To find which of 13 crystals of space group Pmm2 reaches a formation energy of -0.52 eV/atom (within 0.09 eV/atom), I calculated candidates one after the other using PBE in VASP. The table gives the mean atomic mass, known beforehand, for each candidate.

```
candidate,mean atomic mass (u)
ZrTiPb2O6,64.95
Ta3VS10,65.31
Ta3Mn3Sb2,118.90
ZrHfAlAsTe2,104.47
NiCu2Pt,95.22
Ga2In2SbAs2P,83.96
Ta3VSe10,98.82
Li2AsH2Cl,21.04
Al3Ga3P5N,38.25
Y2Mn3CuGe4,69.67
VMo3P4,57.84
W3SeO12,51.40
Ba2HfTiO6,59.70
```

For crystals of space group Pmm2, previous results suggest that the mean atomic mass and the formation energy mostly rise together. Candidates with a higher mean atomic mass should therefore have a higher formation energy, and I chose on that basis.

Starting with NiCu2Pt, I got a formation energy of -0.06 eV/atom. Too high, so I picked Ga2In2SbAs2P, whose mean atomic mass of 83.96 u is lower. Its result was -0.22 eV/atom. A linear estimate from the last two results gives a mean atomic mass of about 62.85 u. The nearest candidate still left was ZrTiPb2O6 (64.95 u), which gave -2.40 eV/atom. Drawing a straight line through the last two points suggests a mean atomic mass of roughly 81.34 u. The closest remaining candidate is Y2Mn3CuGe4, at 69.67 u, which gave -0.47 eV/atom. That matches the target of -0.52 eV/atom, so the search among the crystals ended here after four runs.